# Selecting from crystals that contain barium by elastic constant C13

Which of 12 crystals that contain barium has an elastic constant C13 of 44.76 GPa, within 3.00 GPa? We calculate the elastic constant C13 one candidate at a time with PBEsol in the unnamed code.

Earlier calculations give the mean nearest-neighbour distance of each candidate, as the following table lists.

```
candidate,structure,mean nearest-neighbour distance (Å)
Ba4Zr3SnO12,P4/mmm,2.25
Ba3Zr2PbO9,P-3m1,2.26
Ba2RuPbO6,P4/mmm,2.19
BaI2,P-62m,3.50
BaAlSi,P-6m2,2.83
BaSrHfTiO6,P4_2/mmc,2.15
Ba4PbO5,I4/m,2.68
BaNiIr2,R3m,2.60
Ba2SrRuO6,R-3,2.11
Ba8Sb4H2O,I4/mmm,2.90
Ba2Fe2Se2OF2,I4/mmm,2.43
BaPbO2,R-3m,2.30
```

For crystals that contain barium, earlier results link a larger mean nearest-neighbour distance mostly to a lower elastic constant C13. We pick candidates with this in mind.

The first candidate is BaAlSi, and its elastic constant C13 comes out as 23.70 GPa.

The value lies below the target, so the next candidate has a smaller mean nearest-neighbour distance: BaNiIr2 at 2.60 Å, giving 18.33 GPa.

This result for BaNiIr2 departs from the target despite its mean nearest-neighbour distance, so the rule of thumb has limits. The search goes on. Since the value is too low, we choose Ba4Zr3SnO12, with a smaller mean nearest-neighbour distance of 2.25 Å, and obtain 84.07 GPa.

A straight line through the last two results places the target at a mean nearest-neighbour distance of about 2.46 Å. Among the remaining candidates, Ba2Fe2Se2OF2 comes nearest, with 2.43 Å, and gives 45.86 GPa.

The result satisfies the target 44.76 GPa, so the search ends here. It takes four runs.